**Biaxial strain in its plane and the film height of W2SeS3 (single layer): locating a target value**

Find the biaxial strain in its plane for which the film height of W2SeS3 (single layer) equals 3.261 Å, within 0.004 Å. The calculations use PBE and run in VASP 6.6.1. A calculation is possible at 0, +1, +2 and +4 %, but at no other setting.

At 0 %, the first calculation gives 3.303 Å. The first run used a setting at one end of the range, and its value is too high. Only settings on one side remain. The next run uses +1 %. It gives 3.280 Å. A linear estimate from the last two runs gives about +1.8 %. The nearest available setting is +2 %. There we get 3.258 Å. The result lies within the tolerance. We are done after three runs.